### Crystals that contain rubidium: picking a crystal with the desired formation energy

There are 13 crystals that contain rubidium to choose from, and the goal is a formation energy of −2.54 eV/atom within 0.07 eV/atom. Candidates are calculated in turn with SevenNet-0+D3(BJ) in SevenNet 0.13.0. Earlier calculations give the volume per atom for every candidate, listed below.

| candidate | volume per atom (Å³) |
|---|---|
| CsRbS (P4/nmm) | 39.019 |
| Rb2K3Cl5 (C2/m) | 28.203 |
| Rb2KNb3O9 (P3m1) | 13.706 |
| Rb2PdF6 (Fm-3m) | 17.607 |
| RbCdHCO3 (P-6m2) | 14.943 |
| RbF (rock salt) | 22.667 |
| Cs3RbH4 (Pm-3m) | 30.233 |
| RbAuBr3 (C2/m) | 32.680 |
| RbK2Nb3O9 (P3m1) | 13.523 |
| RbKBi2F8 (P2/m) | 17.791 |
| Rb2Sn2O3 (R-3m) | 23.003 |
| CsRbPtI6 (F-43m) | 39.221 |
| RbAgO (I4/mmm) | 24.459 |

The choice follows a trend seen in earlier results for crystals that contain rubidium: those with a larger volume per atom mostly have a higher formation energy as well.

For Rb2Sn2O3, the first candidate, the result is −1.53 eV/atom. To bring the value down, the next candidate has a smaller volume per atom: RbK2Nb3O9 (13.523 Å³). The result is −2.51 eV/atom. That result is within the tolerance of the target, so this is the crystal the search was after.